Finding among crystals that contain magnesium a crystal with a target band gap

We searched among 12 crystals that contain magnesium for one with a band gap of 4.121 eV, within 0.100 eV, calculating the band gap of one candidate at a time with PBE+D3(BJ) in Quantum ESPRESSO. The structures used here had first been relaxed with a different method, PBE.

For every candidate, the mean atomic mass had been known beforehand. The table below gave it.

```
candidate    structure  mean atomic mass (u)
MgSiN2            R-3m                  20.1
MgO           wurtzite                  20.2
MgTe          wurtzite                  76.0
Mg3Au         P6_3/mmc                  67.5
MgZnSn2O6           R3                  42.3
MgZnSi2O6           R3                  24.2
MgZn3O4           P3m1                  35.6
Mg3Zn4CdTe8         Pm                  91.7
MgZnTe2           P3m1                  86.2
MgBeO2              Cm                  16.3
MgZnTe2          P-4m2                  86.2
MgZnSe2           P3m1                  61.9
```

For crystals that contain magnesium, earlier results indicated that a higher mean atomic mass mostly went with a smaller band gap. We used this to choose among the candidates. The first candidate was MgO, whose band gap came out as 3.434 eV. The last value fell short of the target, so MgBeO2, with its lower mean atomic mass of 16.3 u, was calculated next, giving 4.359 eV. Since the last result was too high, a candidate with a higher mean atomic mass was taken. For MgSiN2 (20.1 u), 4.185 eV was obtained. This crystal met the target within the tolerance, and the search ended after three runs.